# The strain along [110] under uniaxial stress at which MgCd4Se5 (I-4m2) reaches a target volume per atom

For MgCd4Se5 (I-4m2), we search for the strain along [110] under uniaxial stress that brings the volume per atom to 27.717 Å³. A result within 0.008 Å³ counts as a match. The method is PET-OMAD-S, and the program is UPET. The runs are limited to -1, 0, +1 and +2 %.

The first result, at +2 %, is 27.818 Å³. The result was too high, so the setting had to change. From physics, stretching a crystal usually gives it more volume. This points to 0 %, which gave 27.738 Å³. The direction was right, but the step was too small. A run at -1 %, further along, gives 27.697 Å³. The search ends without a match. The target is 27.717 Å³. The results for -1 % and 0 % lie on either side of it, but neither is close enough. The best is -1 %, which gave 27.697 Å³. Linear interpolation puts the target at about -0.5 %.

The table below lists all runs in the order they were made.

```
strain (%)  volume per atom (Å³)
2                         27.818
0                         27.738
-1                        27.697
```